Finding a target density among crystals of two elements

We look for a density of 8.720 g/cm³, within 0.300 g/cm³, among 11 crystals of two elements. Each candidate is calculated separately. The method is PET-OMat-S, the program UPET. We start from the mean atomic mass, which is known for all candidates:

```
candidate,structure,mean atomic mass (u)
TaO2,P4_2/mnm,71
PtSn2,fluorite,144
Cu3Sn,Pmmn,77
SiGe2,C2/m,58
VO2,fluorite,28
MnS2,Pa-3,40
AlCu,CsCl type,45
TaW6,R-3,183
GaCo,CsCl type,64
Rh2B,Pnnm,72
CoRu3,Imm2,91
```

For crystals of two elements, earlier results link mean atomic mass and density. Where the mean atomic mass is higher, the density is mostly higher too. This helps us pick candidates.

The first candidate is AlCu. Its density comes out as 5.704 g/cm³. The value is below the target. Next comes Cu3Sn, whose mean atomic mass is higher at 77 u. The result is 8.875 g/cm³. It is within the tolerance, so the search ends with this crystal.